**Searching among crystals that contain yttrium for a target formation energy**

Which of the 11 crystals that contain yttrium reaches a formation energy of -1.375 eV/atom, within 0.100 eV/atom? The candidates are calculated in turn with r2SCAN, using VASP.

The mean nearest-neighbour distance of each candidate is known from earlier calculations and is listed in the following table.

| candidate | structure | mean nearest-neighbour distance (Å) |
|---|---|---|
| YScInN3 | Pm | 2.32 |
| Y3Mg3AgAu2 | Amm2 | 2.88 |
| YAl2 | cubic Laves | 2.94 |
| LaYSc2O6 | P4/mmm | 2.17 |
| YTaO4 | P-4m2 | 2.10 |
| Y2AlGa3N6 | Cm | 1.98 |
| YTiAl2O6 | R3 | 1.95 |
| Y6ScAlN8 | P2/m | 2.35 |
| LuYAl6 | P4/mmm | 2.95 |
| Y6ScBN8 | P2/m | 2.28 |
| YGaO3 | Pnma | 2.03 |

Earlier results for crystals that contain yttrium show that those with a larger mean nearest-neighbour distance mostly have a higher formation energy. This guides the choice of the next candidate.

1. The first candidate is LaYSc2O6, and its formation energy comes out as -3.542 eV/atom.
2. Since the value lies below the target, Y3Mg3AgAu2 follows, with its larger mean nearest-neighbour distance of 2.88 Å. It yields -0.363 eV/atom.
3. The result exceeds the target. The next candidate therefore has a smaller mean nearest-neighbour distance: YScInN3 (2.32 Å), which gives -1.346 eV/atom.

The result falls within the tolerance, and the search among the crystals stops here after three runs.